**Locating the pressure at which C4S3N5 (P-1) reaches a target lattice parameter b**

The question is which pressure brings the lattice parameter b of C4S3N5 (P-1) to 8.049 Å, within 0.020 Å. Calculations with r2SCAN+D3(BJ) in the unnamed code answer it. The available settings are limited to 0, 1, 2 and 4 GPa.

First run, at 0 GPa: 8.404 Å. Current result: too high. Because pressure usually shortens the lattice parameters, the search moves to 2 GPa. Result: 8.182 Å.

By a linear estimate the target lies at about 3.2 GPa. The next run is at the nearest available setting, 4 GPa: 8.061 Å. The target was 8.049 Å. This result is within tolerance, and the search stops here.